Candidates from 15 crystals of space group R3m are calculated one by one with PET-OMAD-S in UPET until one has an elastic constant C33 of 605.5 GPa within 10.0 GPa.

Values of mean nearest-neighbour distance for all candidates, taken from earlier calculations, are as follows.

| candidate | mean nearest-neighbour distance (Å) |
|---|---|
| HfTaVC2 | 2.1473 |
| Zn6HgTe7 | 2.6408 |
| Si3Sn2C5 | 1.9508 |
| B2PN | 1.6798 |
| ScSbSe3 | 2.6716 |
| Si7Sn3 | 2.4152 |
| SiGe2Pb | 2.4814 |
| ZrHfRu2Sb2 | 2.7007 |
| Ca4In4SbAs3 | 2.8599 |
| CdSnSb2 | 2.7805 |
| GeSnTeS | 2.7926 |
| Al4TeSeC2 | 2.1104 |
| ZrHfAl4C5 | 2.0801 |
| In5As3P2 | 2.5813 |
| NaMoSO | 2.2633 |

Since earlier results for crystals of space group R3m show that a larger mean nearest-neighbour distance mostly goes with a lower elastic constant C33, the choice follows this trend. For the first candidate, SiGe2Pb, the elastic constant C33 is 89.8 GPa. This is too low, so a crystal with a smaller mean nearest-neighbour distance follows: B2PN (1.6798 Å), which gives 611.1 GPa. This is the crystal sought, and the search ends.